The task is set for ZrSiO4 (I4_1/amd). At which biaxial strain in the (001) plane does its mean nearest-neighbour distance come to 1.743 Å, within 0.001 Å? Calculations with MACE-MPA-0 in MACE 0.3.16 are used to answer this. Runs are possible only at -1, 0, +1 and +2 %.

A first run at +1 % gives 1.737 Å. The present value is too low. The side to search is set by a known relation: stretching a crystal usually moves its atoms apart. Accordingly +2 % is used. It yields 1.743 Å. This is within the tolerance, and the search ends.